At what share of Cd replaced by Hg does the volume per atom of CdS (wurtzite) reach 25.06 Å³, within 0.03 Å³? Calculations with PBEsol in Quantum ESPRESSO 7.5 answer this. Calculations can be done for 0, 33.3, 50, 83.3 and 100 % and for no other setting.

A first calculation at 100 % gives 25.47 Å³. The value from the first run is too high. That run used an extreme setting, so every remaining setting lies on one side. We try 50 % next and get 25.14 Å³. The linear estimate from the last two runs is about 38 %. We take 33.3 %, the nearest available, and obtain 25.04 Å³. This meets the target, 25.06 Å³, within the tolerance. The search took three runs.